Locating a specified volume per atom among crystals of three elements

Which of 14 crystals of three elements has a volume per atom of 23.5 Å³ within 0.7 Å³? Candidates are calculated one at a time with PBEsol in VASP. For guidance, the already known mean atomic mass of the candidates is tabulated below.

```
candidate                  mean atomic mass (u)
Mn3Sn2Cl (P6/mmm)                          72.9
KYSe2 (P4/mmm)                             71.5
LaAgSb2 (P4/nmm)                          122.6
LaTlS2 (P4/mmm)                           101.9
K8Pt4H (Pm)                                84.2
YFeS2 (I222)                               52.2
ScWAs3 (cubic perovskite)                  90.7
SbAsSe4 (P4/mmm)                           85.4
Cs3GaF6 (Fm-3m)                            58.2
Si2N2O (Cmc2_1)                            20.0
TiAg2S3 (P-3m1)                            60.0
GeCN2 (R-3m)                               28.2
KSnBr5 (P4/mmm)                            79.6
BeAsI5 (P4/mmm)                           102.6
```

Among crystals of three elements, mean atomic mass and volume per atom mostly rise together in earlier results: a higher mean atomic mass goes with a larger volume per atom. The search uses this. The search starts with GeCN2, which gives 12.9 Å³. To raise the value, a crystal with a higher mean atomic mass is taken: KSnBr5, at 79.6 u. Its result is 28.9 Å³. A straight line through the last two results places the target at a mean atomic mass of about 62.3 u. Of the remaining candidates, TiAg2S3 is nearest, at 60.0 u, and gives 17.5 Å³. From a straight line through the two latest results, the target corresponds to a mean atomic mass of about 70.3 u. The next candidate is KYSe2, at 71.5 u, with a result of 26.5 Å³. Search closed without a match. The results so far and the search rule place the wanted crystal at a mean atomic mass between 60.0 u and 71.5 u. None of the untried candidates falls in that interval. Closest result: KYSe2, at 26.5 Å³.